Can one of 13 crystals that contain rubidium reach a volume per atom of 50.147 Å³? A match within 1.000 Å³ counts. We test candidates one after another with SevenNet-0, run in SevenNet. Here are the candidates with their mean atomic mass, which is already known.

| candidate | structure | mean atomic mass (u) |
|---|---|---|
| Rb2PbSeSO6 | R-3m | 53.2 |
| RbNaMgF4 | P4/mmm | 29.8 |
| Rb2SnI6 | Fm-3m | 116.8 |
| CsRb3I2Br2 | I4/mmm | 100.4 |
| RbMgCuF4 | P4/mmm | 35.6 |
| CsRbScInF6 | F-43m | 49.2 |
| RbLi2BiI6 | Fm-3m | 107.0 |
| RbBiO2 | C2/c | 81.6 |
| Rb2Al2Bi2O7 | P-3m1 | 58.1 |
| Rb2ZnSeSO6 | R-3m | 40.3 |
| RbKAl2Ge2O8 | P3 | 32.3 |
| Rb2VAsP | Immm | 65.6 |
| RbSbO3 | cubic perovskite | 51.0 |

The choice follows a trend seen in earlier results for crystals that contain rubidium. In these crystals, the volume per atom mostly rises with the mean atomic mass. A higher mean atomic mass usually means a larger volume per atom.

1. RbNaMgF4 comes first. It gives 17.595 Å³.
2. Too low. CsRb3I2Br2 has a higher mean atomic mass, namely 100.4 u, so it comes next. It gives 50.349 Å³.

This is the crystal the search was looking for.